### Which of the crystals of four elements has the wanted longitudinal speed of sound

Using PET-MAD-S 1.6 in UPET, we calculate the longitudinal speed of sound of 14 crystals of four elements one by one until we find a longitudinal speed of sound of 3.765 km/s within 0.100 km/s. The table below lists the volume per atom for each candidate, taken from earlier calculations.

| candidate | structure | volume per atom (Å³) |
|---|---|---|
| Cs2TiAg2Se4 | P4_2/mcm | 30.60 |
| SrTaNO2 | Pmc2_1 | 13.27 |
| AlGaAsN | Pmm2 | 16.05 |
| Hf3Mo3CN5 | P2/m | 10.98 |
| Zn5HgTe5S | P3m1 | 28.08 |
| NaCo2AgO4 | C2/m | 9.90 |
| Th2BrN2Cl | P2_1/m | 20.59 |
| AlGaPN | Pc | 15.23 |
| ZrHf2TiN4 | I-4m2 | 11.33 |
| AlIn2AsN2 | Cm | 16.86 |
| AlIn5As4P2 | Pm | 26.50 |
| Mg2AlAgS4 | Aem2 | 22.04 |
| ZrHf3Si2N2 | Pm | 14.90 |
| HgSiSbAs | I2_12_12_1 | 27.18 |

What we know from crystals of four elements is that a larger volume per atom tends to come with a lower longitudinal speed of sound. The choice of candidates follows from this.

1. Starting with NaCo2AgO4, we find a longitudinal speed of sound of 6.064 km/s.
2. The value exceeds the target, so Mg2AlAgS4, with a larger volume per atom of 22.04 Å³, comes next and gives 5.488 km/s.
3. That is too high, so the next candidate has a larger volume per atom: Cs2TiAg2Se4, with 30.60 Å³. It gives 2.878 km/s.
4. From the last two results, a linear estimate gives a volume per atom of about 27.69 Å³. Among the crystals not yet calculated, Zn5HgTe5S is closest with 28.08 Å³. Its result is 3.626 km/s.
5. Fitting a straight line to the last two results points to a volume per atom of about 27.61 Å³. The nearest candidate left is HgSiSbAs with 27.18 Å³, and we find 3.803 km/s.

The answer is HgSiSbAs: its result, 3.803 km/s, meets the target. In total, five runs were needed.